# Finding the biaxial strain in the (10-10) plane that gives NbN (NiAs type) a wanted density

Here we search for the biaxial strain in the (10-10) plane that gives NbN (NiAs type) a density of 8.617 g/cm³, within 0.020 g/cm³, using SCAN in VASP 6.6.1. Only the settings -3, -2, -1 and 0 % are available for runs.

The first run, at 0 %, gives 8.374 g/cm³. The value is too low. Since stretching a crystal usually lowers its density, the next setting to try is -2 %, which gives 8.607 g/cm³. The result is within the tolerance, so no more runs are needed. The search took two runs.